The question is what biaxial strain in the (001) plane brings the minimum direct gap of Pb5Te4S (I4/mmm) to 0.338 eV, give or take 0.010 eV. It is settled by PBEsol calculations in Quantum ESPRESSO. The available settings are -1, 0, +1 and +2 %, and no others.

The first run, at 0 %, gives 0.273 eV. That is too low, and one run does not show which way to go. A second run at +1 % gives 0.341 eV. That is within the tolerance, so the search ends here. By interpolation, the setting for exactly 0.338 eV is about +0.96 %.